# A screen of crystals that contain mercury by formation energy

To find which of 12 crystals that contain mercury reached a formation energy of −1.94 eV/atom, within 0.06 eV/atom, candidates were calculated singly with MACE-MPA-0 in MACE.

Earlier calculations had already given the volume per atom of each candidate, as listed below.

```json
[
  {"candidate": "Ag5Hg4 (I4/mmm)", "volume per atom (Å³)": 20.10},
  {"candidate": "ZnHgO2 (Cmmm)", "volume per atom (Å³)": 16.00},
  {"candidate": "HgCdSe2 (P3m1)", "volume per atom (Å³)": 30.69},
  {"candidate": "SrHgPCl (Pmm2)", "volume per atom (Å³)": 30.20},
  {"candidate": "MgCdHg8Se10 (P3m1)", "volume per atom (Å³)": 30.59},
  {"candidate": "MgHg2Te3 (P3m1)", "volume per atom (Å³)": 36.28},
  {"candidate": "ZnCdHgSe3 (P3m1)", "volume per atom (Å³)": 28.23},
  {"candidate": "Cd3HgSe4 (R-3m)", "volume per atom (Å³)": 23.96},
  {"candidate": "MgAl4HgO8 (F-43m)", "volume per atom (Å³)": 10.57},
  {"candidate": "Mg2HgO3 (P-3m1)", "volume per atom (Å³)": 11.32},
  {"candidate": "MgHg3S2O2 (P3m1)", "volume per atom (Å³)": 20.78},
  {"candidate": "MgHg2SeS2 (P3m1)", "volume per atom (Å³)": 27.14}
]
```

This rule held for crystals that contain mercury in earlier results: those with a larger volume per atom mostly had a higher formation energy. It shaped the order of the search.

1. The calculation for Ag5Hg4, the first candidate, gave 0.05 eV/atom.
2. Too high, and the search moved to a smaller volume per atom, choosing Mg2HgO3 (11.32 Å³), which gave −1.90 eV/atom.

The match was close enough to −1.94 eV/atom, and the search among the crystals ended with this one.